Which of 15 crystals that contain titanium has a formation energy of -1.570 eV/atom, within 0.090 eV/atom? The formation energy is calculated with PBE in VASP 6.6.1, one candidate at a time.

Known values of the mean nearest-neighbour distance, from previous calculations, for all candidates:

| candidate | mean nearest-neighbour distance (Å) |
|---|---|
| TiNbCo2 (P4/mmm) | 2.551 |
| Hf3Ti2NbN6 (Amm2) | 2.195 |
| Ti3Mo3SiGe2 (P-62m) | 2.573 |
| ZrTiSiGe (P2_1) | 2.573 |
| Ti4CN3 (C2/m) | 2.124 |
| BaSrTiRuO6 (P4/mmm) | 2.146 |
| TiAlAg (P3m1) | 2.838 |
| TiAlCo6 (P4/mmm) | 2.510 |
| Zr2TiPb3O9 (Cm) | 2.081 |
| ZrTiMo4N6 (P3m1) | 2.176 |
| Ti4MoC5 (R-3m) | 2.164 |
| YTi2TaO8 (I-4m2) | 1.874 |
| TiH2 (I4/mmm) | 1.915 |
| HfTi3S8 (Cmmm) | 2.389 |
| HfTi2V2N5 (R3m) | 2.120 |

The search is guided by earlier results for crystals that contain titanium, in which a larger mean nearest-neighbour distance mostly came with a higher formation energy. The calculation for YTi2TaO8 comes first and yields -3.039 eV/atom. This is too low, so the next candidate has a larger mean nearest-neighbour distance: HfTi3S8, with 2.389 Å. It gives -1.227 eV/atom. A straight line through the two latest results gives a mean nearest-neighbour distance of about 2.292 Å. Hf3Ti2NbN6 comes nearest with 2.195 Å, and its result is -1.576 eV/atom. The crystal meets the criterion, so no further candidate is needed. Total: three runs.